Which of 12 crystals of space group R3m that contain silver has a density of 7.3 g/cm³, to within 0.2 g/cm³? Each candidate is calculated in turn with SevenNet-l3i5 in SevenNet 0.13.0.

The table below gives the known mean atomic mass of every candidate.

| candidate | mean atomic mass (u) |
|---|---|
| AlAgTeS | 73.63 |
| CoCu2Ag | 73.47 |
| AlCuAg | 66.13 |
| TiAgS2 | 54.96 |
| AgPd2Sn | 109.86 |
| CrAgSe2 | 79.45 |
| NiCu2Ag3Sn2 | 93.35 |
| ZrAgS2 | 65.80 |
| Cu2AgSn | 88.42 |
| YAgTeS | 89.11 |
| In2NiCu2Ag3 | 92.38 |
| CrAgS2 | 56.00 |

For crystals of space group R3m that contain silver, previous results suggest that the density is mostly higher when the mean atomic mass is higher, and the candidates are chosen with this in mind. The search starts with CoCu2Ag, which gives 9.1 g/cm³. Too high, so CrAgS2 is chosen next for its lower mean atomic mass of 56.00 u. Its result is 5.0 g/cm³. A straight line through the last two results puts the target at a mean atomic mass of about 65.80 u. Of the candidates left, ZrAgS2 comes nearest (65.80 u), and it gives 5.6 g/cm³. As the result is too low, the search moves to a higher mean atomic mass, choosing AlCuAg (66.13 u). This gives 7.3 g/cm³. With this result the crystal sought has been found, and the search ends.